The target is a mean nearest-neighbour distance of 2.32 Å for MgZnCdO3 (Cmc2_1). A deviation of up to 0.02 Å is acceptable. We change the share of O replaced by S and calculate with SevenNet-l3i5 in SevenNet. Only the following settings can be chosen for a run: 0, 16.7, 66.7, 83.3 and 100 %.

We begin at 66.7 %. The first run gives 2.25 Å. The result is below the target. We do not yet know the direction to move. We try 16.7 % and get 2.06 Å. Let us use a straight line through the last two results. It suggests about 85 %. The closest setting we can run is 83.3 %. The result there is 2.32 Å. That is what we wanted. The target of 2.32 Å is reached within the tolerance, and the search ends after three runs.

Every run we made so far appears in the table below. The runs are listed from first to last.

```
share replaced (%),mean nearest-neighbour distance (Å)
66.7,2.25
16.7,2.06
83.3,2.32
```